The task is to find the biaxial strain in the (0001) plane at which the mean nearest-neighbour distance of BP (P6_3/mmc) reaches 1.827 Å, within 0.003 Å. We answer this with rev-vdW-DF2 calculations in VASP. Calculations are limited to this set: -1.5, -0.75, 0, +0.75 and +1.5 %.

Starting at +0.75 %, we obtain 1.867 Å. The result so far is too high. Since stretching a crystal usually moves its atoms apart, the next run uses -0.75 %, which gives 1.839 Å. Drawing a straight line through the last two results, the target lies near -1.39 %. The nearest available setting, -1.5 %, gives 1.826 Å. This is within the tolerance of the target, so the search stops here.